# Searching crystals that contain zirconium for a chosen mean nearest-neighbour distance

Goal: among 10 crystals that contain zirconium, find one whose mean nearest-neighbour distance is 2.3047 Å within 0.0100 Å. Method: SCAN calculations in VASP, one candidate after another. We already know the mean atomic mass of each candidate. These values are listed here.

<table>
<tr><th>candidate</th><th>mean atomic mass (u)</th></tr>
<tr><td>Zr5Al2C3 (R-3m)</td><td>54.61</td></tr>
<tr><td>ZrHf5C3N3 (Cm)</td><td>88.48</td></tr>
<tr><td>ZrTiTa2N4 (Pmm2)</td><td>69.63</td></tr>
<tr><td>Zr2HfMoSi4 (Pm)</td><td>71.15</td></tr>
<tr><td>ZrC (P6_3/mmc)</td><td>51.62</td></tr>
<tr><td>ZrTaCo4Si4 (Cmmm)</td><td>62.02</td></tr>
<tr><td>BaCaZr2O6 (P4/mmm)</td><td>45.59</td></tr>
<tr><td>ZrInNi2 (P6_3/mmc)</td><td>80.86</td></tr>
<tr><td>Zr4CN3 (Pm-3m)</td><td>52.37</td></tr>
<tr><td>SrZrAl2O6 (I-42m)</td><td>32.88</td></tr>
</table>

The choice is guided by earlier results for crystals that contain zirconium. In these, the crystals with a higher mean atomic mass mostly also have a larger mean nearest-neighbour distance.

Starting with ZrC, we obtain 2.2412 Å.

This is too low, so the next candidate should have a higher mean atomic mass. We take ZrTaCo4Si4, whose mean atomic mass is 62.02 u. It gives 2.3232 Å.

Linear estimate from the last two results: mean atomic mass about 59.67 u. The nearest remaining candidate, Zr5Al2C3 at 54.61 u, gives 2.4395 Å.

Against the expected tendency, Zr5Al2C3 moved the result away from the target. The mean atomic mass alone does not determine the outcome. The search goes on. To lower the result, we choose a lower mean atomic mass. The candidate Zr4CN3 (52.37 u) gives 2.3067 Å.

This result is within the tolerance, so this is the crystal being sought.